The question is which of 10 crystals that contain cadmium has an effective electron mass of 0.19 mₑ, within 0.01 mₑ. The effective electron mass is calculated with WC in GPAW 26.7.0, one candidate at a time. The crystal structures were relaxed with PBE before these calculations.

The following values of the minimum direct gap were calculated earlier. There is one per candidate.

```
candidate            minimum direct gap (eV)
MgCd2Se2S (Imm2)                        1.03
TiTl2CdTe4 (I-42m)                      1.00
ZnCd4HgS6 (Cm)                          0.65
MgZnCdO3 (P3m1)                         0.95
CdZnS2 (P3m1)                           1.14
CdPbS2 (P3m1)                           1.78
MgCd5Se3S3 (P3m1)                       0.66
Sc2GaInCd2O8 (C2/m)                     1.79
ZnCdTe2 (R3m)                           0.51
Cd2PbSe2S (Imm2)                        1.66
```

Earlier results for crystals that contain cadmium show a trend. Those with a larger minimum direct gap mostly have a larger effective electron mass. This trend guides the choice of candidates. The first crystal tried is TiTl2CdTe4, with an effective electron mass of 0.40 mₑ. The value is too high. The next crystal, ZnCdTe2, has a smaller minimum direct gap of 0.51 eV. The result is 0.05 mₑ. The linear estimate for the minimum direct gap is about 0.71 eV. Of the remaining crystals, MgCd5Se3S3 is closest, at 0.66 eV. The value is 0.09 mₑ. This lies below the target. Next is MgZnCdO3, whose minimum direct gap is larger, at 0.95 eV. Its result is 0.19 mₑ. This crystal reaches 0.19 mₑ within the tolerance. The search stops here.